**Selecting by band gap among crystals that contain selenium**

In this section I look among 14 crystals that contain selenium for one whose band gap is 0.22 eV, to within 0.04 eV. Each candidate was calculated in turn with PBE, using GPAW 26.7.0. Before these calculations, I relaxed the structures with a different method, PBEsol. The table below gives the mean atomic mass of every candidate, which was known before the search began.

| candidate | structure | mean atomic mass (u) |
|---|---|---|
| Pb2SeS | Imma | 131.4 |
| ScInSe3 | P6_3/mmc | 79.3 |
| Bi4SeS5 | P2_1/m | 107.5 |
| TaSeO | Pmn2_1 | 92.0 |
| YAlSe3 | P6_3/mmc | 70.6 |
| GeSnSeS | Pmc2_1 | 75.6 |
| ZnHgTeSe | R3m | 118.1 |
| Hg3TeSe2 | P3m1 | 147.9 |
| AgSe | zinc blende | 93.4 |
| Zn4Te2SeS | Cm | 78.5 |
| Sn2Pb2Se3S | I4/mmm | 115.1 |
| Zn3Be3Se5S | P3m1 | 54.2 |
| Sb2TeSe | R-3m | 112.5 |
| ZnCd3Se4 | P3m1 | 89.8 |

Among crystals that contain selenium, a higher mean atomic mass has mostly gone together with a smaller band gap in earlier results, and I let this guide my choice. A first calculation, for TaSeO, gives 0.00 eV. This is too low, so I turned to a crystal with a lower mean atomic mass: ScInSe3, whose mean atomic mass is 79.3 u. It gives 0.20 eV. This crystal is the one sought, and two runs were enough to find it.